# Finding the biaxial strain in the (001) plane that gives KLaRu2O6 (P4/mmm) a chosen mean nearest-neighbour distance

Using r2SCAN in VASP, we look for the biaxial strain in the (001) plane that brings the mean nearest-neighbour distance of KLaRu2O6 (P4/mmm) to 2.0977 Å, within 0.0009 Å. Here the calculation accepts only a few settings, namely -2.25, -1.5, -0.75 and 0 %.

The first run, at 0 %, gives 2.1170 Å.

The last value is too high, and stretching a crystal usually moves its atoms apart. So we step to -1.5 %, where the calculation returns 2.1043 Å.

If we draw a straight line through the last two results, it hits the target near -2.28 %. At -2.25 %, the nearest setting, we obtain 2.0981 Å.

The result matches 2.0977 Å within the tolerance, which ends the search.